This part records a search among 14 crystals of four elements for a maximum zone-centre phonon frequency without LO shift of 413 cm⁻¹, within 20 cm⁻¹. Each candidate was calculated on its own with SevenNet-l3i5 in SevenNet 0.13.0.

The table below lists the volume per atom of each candidate, taken from earlier calculations.

\begin{tabular}{lrr}
\hline
candidate & structure & volume per atom (Å³) \\
\hline
MgSc2NbO6 & R32 & 12.22 \\
BaSrCuO3 & Pmmn & 16.31 \\
Co2Ni2RuSi10 & R3m & 13.39 \\
Y2ScAlN4 & I4/mmm & 12.81 \\
La2TiZnO6 & Fm-3m & 12.44 \\
Mg2ZnCdS4 & P4/mmm & 18.56 \\
Li2NbPO6 & R3 & 10.00 \\
Ca2ScNbO6 & I4/m & 12.76 \\
LaInAu2O4 & C2/m & 17.72 \\
TiCoNiSi6 & Imm2 & 14.04 \\
GaInCd2O5 & P6\_3/mmc & 14.13 \\
HfTiMn2O6 & R3 & 11.84 \\
HfTi4Ta5Si6 & Amm2 & 15.78 \\
BaZrPb2Se7 & Imma & 32.01 \\
\hline
\end{tabular}

Among crystals of four elements, the earlier calculations mostly pair a larger volume per atom with a lower maximum zone-centre phonon frequency without LO shift. I applied this rule only to crystals of four elements when choosing the next candidate.

I started with TiCoNiSi6, whose maximum zone-centre phonon frequency without LO shift came out as 448 cm⁻¹. That is too high, so I moved to a crystal with a larger volume per atom: HfTi4Ta5Si6, at 15.78 Å³. It gave 410 cm⁻¹. That matches the target of 413 cm⁻¹ within the tolerance, which makes this crystal the one sought. The search took two runs.